Goal: a mean nearest-neighbour distance of 2.084 Å for BaSrTi2O6 (Amm2), within 0.001 Å, by tuning the strain along [001] under uniaxial stress. Calculations: PBE in VASP 6.6.1. The settings open to me are -1.5, -0.75, 0, +0.75 and +1.5 %, and nothing else.

At 0 % the result is 2.074 Å. Too low. With a single point I cannot tell the direction, so I tried +1.5 % as well and got 2.065 Å. The linear estimate from the last two runs is about -1.67 %. I used -1.5 %, the closest setting, and got 2.084 Å. Good enough: the result is within tolerance, and I made three runs in total.